### A search over volume per atom for a given pressure in Ir (bcc)

For Ir (bcc), we look for the volume per atom that brings the pressure to -27.4 GPa, allowing a tolerance of 2.0 GPa. Each run is a calculation with r2SCAN in the unnamed code. It is worth stating the constraint explicitly: the only settings available for runs are 14.137, 14.34, 14.704, 14.72, 15.315, 15.904 and 16.493 Å³.

The first run, at 14.137 Å³, gives 15.2 GPa.

The value so far is too high. Since a smaller volume means a higher pressure, the next setting should lie on the side this indicates, and so we take 14.704 Å³, which gives 0.2 GPa.

From a linear estimate based on the last two runs, the target should lie near 15.747 Å³. The run at 15.904 Å³, as close as the settings allow, gives -20.9 GPa.

A straight line through the last two runs reaches the target at about 16.274 Å³. The nearest available setting is 16.493 Å³, and it gives -28.1 GPa.

With this the target of -27.4 GPa is reached within the tolerance, and the search ends after four runs.